To find the pressure that brings the lattice parameter a of Al3Ga2P5 (I-4m2) to 3.8041 Å (within 0.0040 Å), I ran a series of SCAN calculations with VASP. For this one, runs can be done at 0, 1.5, 3, 4.5 and 6 GPa and nowhere in between.

The first run, at 0 GPa, gives 3.8625 Å. The value so far is too high. Since pressure usually shortens the lattice parameters, the next setting to try is 3 GPa, and that gives 3.8229 Å.

The linear estimate through the last two runs is about 4.4 GPa. Running the nearest setting, 4.5 GPa, gives 3.8046 Å. That is within the tolerance, so the search stops here.